The task is to find the biaxial strain in the (0001) plane that brings the in-plane stress of Ga3InTe4 (P3m1) to −1.7 GPa, within 0.2 GPa. Each run uses PBE+D3(BJ) in GPAW 26.7.0. Only the settings -2, -1, +1 and +2 % are available for this search.

The initial setting is −1 %, and the result is −0.8 GPa. So far the result is too high, and more stretching needs more tensile stress. The next run therefore uses −2 % and yields −1.7 GPa. The value falls within the tolerance of the target, which ends the search.